We look for the biaxial strain in the (010) plane that gives TiO2 (Pbcn) a density of 4.448 g/cm³, within 0.010 g/cm³, using PBEsol calculations in VASP. The available runs cover -2.4, -1.2, 0, +1.2 and +2.4 % and nothing in between.

The first run, at 0 %, gives 4.349 g/cm³.

The value so far is too low. Since stretching a crystal usually lowers its density, the next setting to try is −1.2 %, which gives 4.399 g/cm³.

Drawing a straight line through the last two points puts the target near −2.4 %. The closest setting we can use is −2.4 %, and it yields 4.449 g/cm³.

This result falls inside the tolerance, and the search stops here.